Find the uniaxial strain along z that brings the shortest interatomic distance of Ru (hcp) to 2.590 Å within 0.003 Å. Calculations use r2SCAN in the unnamed code. Restrict the search to -3, -2.5, -2, -1.5, -1, -0.5 and 0 %, since these are the only settings at which runs can be carried out.

The first run, at 0 %, gives 2.642 Å. So far the result is too high, and stretching a crystal usually moves its atoms apart. This points to -1 %, where we obtain 2.625 Å. Linearly, the target would lie at about -3.06 %. The closest setting available is -3 %. It gives 2.591 Å. This is within the tolerance of the target, so the search ends here.